The aim of this numerical experiment is to find the strain along [010] under uniaxial stress at which the density of FeMo3N4 (P2/m) reaches 8.67 g/cm³, within 0.01 g/cm³, using MACE-MPA-0 calculations in MACE. Within the present set of calculations, the setting can take only the values -3, -1.5, 0, +1.5 and +3 %, and values in between are not accessible.

We begin at +1.5 %, where the calculation yields 8.61 g/cm³.

As the current result is too low and stretching a crystal usually lowers its density, the search continues on the side this indicates, with 0 %. That run gives 8.67 g/cm³. Since this falls inside the tolerance, the search ends, after two runs in total.